This search goes through 9 crystals of three elements looking for a maximum zone-centre phonon frequency without LO shift of 313 cm⁻¹ (tolerance 20 cm⁻¹). Each candidate is calculated on its own, using SevenNet-l3i5+D3(BJ) in SevenNet.

Below is the mean nearest-neighbour distance per candidate, as found in earlier calculations.

```
candidate  structure  mean nearest-neighbour distance (Å)
Ga2SeS           R3m                               2.4114
Na3Ag2Cl5       C2/m                               2.7686
HfSiO4          Cmmm                               1.8515
ZrHf3O8         C222                               2.0607
In4Se3S           Pm                               2.6103
TiSiO4          Cmmm                               1.8256
Mg3CdF8         Pmmm                               2.0191
ZnHgSe2       P6_3mc                               2.5193
K2BrCl          R-3m                               3.1810
```

Among crystals of three elements, a larger mean nearest-neighbour distance mostly goes with a lower maximum zone-centre phonon frequency without LO shift in earlier results. We use that to guide the choice.

First candidate: Mg3CdF8, with a maximum zone-centre phonon frequency without LO shift of 557 cm⁻¹. The last result is above the target, so the search moves to a larger mean nearest-neighbour distance. ZnHgSe2, with 2.5193 Å, gives 208 cm⁻¹. Linear estimate: a mean nearest-neighbour distance of about 2.3688 Å. The nearest remaining candidate is Ga2SeS at 2.4114 Å, which gives 310 cm⁻¹. This is the crystal we were looking for, found after three runs.